Screening crystals that contain vanadium for a target maximum atomic spin moment

The goal was to identify which of 8 crystals that contain vanadium has a maximum atomic spin moment of 0.92 μB to within 0.01 μB. For this purpose, the maximum atomic spin moment was calculated with rVV10 in the unnamed code, one candidate after another.

The table below lists the volume per atom of each candidate, as known from earlier calculations.

```
candidate,structure,volume per atom (Å³)
HfVSe2S2,P-3m1,21.65
HfVS4,P-3m1,20.40
ZrVS4,P-3m1,20.53
HfVSe2S2,P3m1,21.84
TiVS4,P-3m1,18.72
HfVSe4,P-3m1,23.36
VSnS4,P-3m1,20.91
VS2,P6_3mc,17.86
```

Earlier results for crystals that contain vanadium show that those with a larger volume per atom mostly also have a larger maximum atomic spin moment, and this trend guided the choice among the candidates.

The first candidate, VSnS4, gives a maximum atomic spin moment of 1.07 μB. The value exceeds the target, and we therefore selected HfVS4, whose volume per atom of 20.40 Å³ is smaller. Its calculation gives 1.04 μB. A straight line through the last two results puts the target at a volume per atom of about 18.36 Å³. Of those left, TiVS4 comes nearest (18.72 Å³), and it gives 0.92 μB. The crystal thus meets the target of 0.92 μB within the tolerance and is the one the search was aimed at.